We want the thickness of a film with (100) faces that brings the band gap of Li3AgBrCl3 (I4mm) to 2.57 eV, with a tolerance of 0.03 eV. To find it, we run calculations with PBE in the unnamed code at several settings. Only the settings 5.2, 7.8, 10.3 and 12.9 Å are open to us, so we work with these.

As a starting point we take 7.8 Å, which gives 2.77 eV. Too high so far. To see which way the value moves, we make a second run at 12.9 Å, which gives 2.59 eV. The run at 12.9 Å gives 2.59 eV, which meets the target of 2.57 eV. In all, the search needed two runs.